The aim here is to find the biaxial strain in the (110) plane at which the electronic permittivity of AgCl (rock salt) equals 4.975 to within 0.005. The calculations use PBE as implemented in VASP. Calculations are available only at -3, -1.5, 0, +1.5 and +3 %.

The search starts at 0 %, where the result is 4.947. This is too low, and a single run does not show which direction raises it, so a second run is made at -3 %. It gives 4.997.

A straight line through the previous two results crosses the target at about -1.7 %. Taking the nearest available setting, -1.5 %, yields 4.972. This satisfies the tolerance around the target 4.975, and the search concludes after three runs.